Here the biaxial strain in the (11-20) plane serves as the setting to be tuned. The goal is a Fermi velocity of 5.100 ×10⁵ m/s for NbN (NiAs type), within 0.030 ×10⁵ m/s, as calculated with PBE in Quantum ESPRESSO 7.5. Each calculation must use one of the settings -3, -2, -1 and 0 %. Settings outside this list are not available.

The first run, at 0 %, gives 4.564 ×10⁵ m/s. The first run was made at an extreme setting. Its result was too low. This left only the settings on one side as candidates. The next choice was -1 %, which gave 4.739 ×10⁵ m/s.

Following a straight line through the two latest results, the target should lie near -3.1 %. The run is made at -3 % and yields 5.088 ×10⁵ m/s. The result meets the target of 5.100 ×10⁵ m/s within the tolerance. No further run is needed, and the search ends after three runs.